# Which of the chlorine-doped crystals that contain selenium has the required change in volume per atom?

Among 15 chlorine-doped crystals that contain selenium, which one has a change in volume per atom equal to -2.1 %, to within 0.1 %? We answer this by calculating the change in volume per atom of candidates in turn, using rev-vdW-DF2 in VASP. For each candidate the distance to the site's neighbours has been calculated before, and the values are listed in the table.

| candidate | crystal structure | defect | mean distance to neighbours (Å) |
|---|---|---|---|
| NbWSe4 | P-6m2 | Cl-doped, cell of 24 atoms | 2.50 |
| NbMoSe4 | P-6m2 | Cl-doped, cell of 24 atoms | 2.57 |
| TaMoSe2S2 | P-6m2 | Cl-doped, cell of 24 atoms | 2.58 |
| NbMoTeSe3 | P3m1 | Cl-doped, cell of 24 atoms | 2.52 |
| WMoTe2SeS | P3m1 | Cl-doped, cell of 24 atoms | 2.51 |
| InSe | R3m | Cl-doped, cell of 28 atoms | 2.74 |
| TaWSe2S2 | P3m1 | Cl-doped, cell of 24 atoms | 2.51 |
| PtSeS | P3m1 | Cl-doped, cell of 36 atoms | 2.57 |
| TiSeS | P-3m1 | Cl-doped, cell of 24 atoms | 2.54 |
| MoTeSe | Pm | Cl-doped, cell of 24 atoms | 2.63 |
| ReW2MoSe8 | Pmm2 | Cl-doped, cell of 24 atoms | 2.50 |
| WMoSe2S2 | P-6m2 | Cl-doped, cell of 24 atoms | 2.54 |
| Mo4Se7S | Pm | Cl-doped, cell of 24 atoms | 2.53 |
| Ga2TeSe | R3m | Cl-doped, −1.2% biaxial strain in the (0001) plane, cell of 28 atoms | 2.62 |
| NbRhTe2Se2 | Pm | Cl-doped, cell of 24 atoms | 2.57 |

For chlorine-doped crystals that contain selenium, earlier results indicate that the change in volume per atom is mostly larger where the distance to the site's neighbours is larger. We let this steer the search. Starting with Cl-doped InSe, the calculation gives 1.0 %. That is too high, so we turn to a crystal with a smaller distance to the site's neighbours: Cl-doped TiSeS, whose distance to the site's neighbours is 2.54 Å. It gives 1.3 %. Against expectation, Cl-doped TiSeS moves us away from the target, so the distance to the site's neighbours alone cannot guide the choice. We go on. Since the value is too high, we choose Cl-doped NbWSe4, with a smaller distance to the site's neighbours of 2.50 Å, and obtain -2.1 %. So this is the crystal we were seeking, and no further candidates need be examined.